We want the thickness of a film with (11-20) faces at which the density of states near the Fermi level of CoCu (WC type) reaches 1.099 states/eV per atom, within 0.004 states/eV per atom. PBEsol calculations in Quantum ESPRESSO 7.5 answer this. Our data set gives results at 3.7, 4.9, 6.1 and 7.4 Å only.

At 7.4 Å the calculation gives 1.136 states/eV per atom. The first run used a setting at one end of the range and gave a value that is too high. Only settings on one side remain. The next run therefore uses 4.9 Å, which gives 1.100 states/eV per atom. At 4.9 Å we get 1.100 states/eV per atom. That meets the target, after two runs in total.